At which pressure does the lattice parameter c of Ge (P6_3/mmc) reach 6.4640 Å, within 0.0060 Å? Calculations with PBEsol in VASP answer this. Calculations are available only at the following settings: 0, 1.5, 3 and 4.5 GPa.

The first run, at 0 GPa, gives 6.5891 Å.

The value so far is too high. Since pressure usually shortens the lattice parameters, the next setting should lie on the side this indicates, so we try 3 GPa. It gives 6.4995 Å.

From a straight line through the two most recent results, the target lies at about 4.2 GPa. So the next run is at 4.5 GPa, the nearest available setting. It gives 6.4633 Å.

This is within the tolerance of the target, so the search ends here.